A value of the biaxial strain in the (001) plane is sought for which TaVN2 (Amm2) has a mean nearest-neighbour distance of 2.1153 Å, within 0.0008 Å. The mean nearest-neighbour distance is calculated with PBE using VASP 6.6.1. No settings other than -0.8, 0, +0.8 and +1.6 % are available for runs.

Starting at 0 %, the calculation yields 2.1204 Å. A value that is too high has been obtained up to this point. Given that stretching a crystal usually moves its atoms apart, the next run is made at -0.8 %. The result is 2.1149 Å. With this result inside the tolerance, the search is complete after two runs.